We look for a shear modulus of 8.5 GPa, within 2.0 GPa, among 13 crystals of space group C2/m that contain oxygen. The candidates are calculated one after the other with PBEsol, run in the unnamed code. Earlier calculations give the formation energy of each candidate. The table below lists these values.

```
candidate,formation energy (eV/atom)
NbO2,-2.5804
Mg2Nb2O7,-2.7378
ScIn2Cu3O6,-1.5521
YIn2Cu3O6,-1.5513
Sr4GeSnO8,-2.5051
ScGa2Cu3O6,-1.6951
GdGa3O6,-2.2549
Ba2Ag2O3,-1.5367
Sc2Si2O7,-3.2473
Rb2CuAuO2,-0.8797
Ca2MgHg3O6,-1.7247
Mg2ZnCdO4,-1.9206
ScAl2Cu3O6,-2.1829
```

A trend from earlier results guides the choice. Among crystals of space group C2/m that contain oxygen, those whose formation energy is higher mostly have a shear modulus that is lower.

The first candidate is ScIn2Cu3O6, which gives 37.7 GPa.

Too high. To bring the value down, we move to a higher formation energy. The next candidate is Rb2CuAuO2 with -0.8797 eV/atom, and it gives 7.5 GPa.

The result lies within the tolerance, so we have found the crystal we wanted after two runs.